Among 13 crystals that contain carbon, the goal is a mean nearest-neighbour distance of 2.34 Å, within 0.02 Å. Candidates are calculated individually with PET-MAD-S 1.6 using UPET. The table below lists the mean atomic mass of each candidate, which is known in advance.

```
candidate            mean atomic mass (u)
ZrSi4C5 (P3m1)                      26.36
Ca3Hf3Si2C2 (P-4m2)                 73.59
Zr4HgGeC2 (P-6m2)                   82.77
GeSiC2 (P6_3mc)                     31.18
HgCN2 (R-3m)                        60.15
ZrTiC2 (P4/mmm)                     40.78
Zr4C3N (Pm-3m)                      51.87
Ge7C (P3m1)                         65.05
TiMoC2 (R-3m)                       41.96
Ta3C2 (P-3m1)                      113.37
Si6Ge3Sn2C (Cm)                     52.99
NbRuMoC (P-6m2)                     75.48
WMo2C3 (P-6m2)                      68.63
```

Among crystals that contain carbon, the earlier results show a trend: a higher mean atomic mass mostly comes with a larger mean nearest-neighbour distance. This tells us where to look. I started with ZrTiC2, whose mean nearest-neighbour distance comes out as 2.27 Å. Too low, so the next choice is Zr4C3N, whose mean atomic mass is higher at 51.87 u. The result is 2.34 Å. This crystal matches the target within tolerance, which ends the search.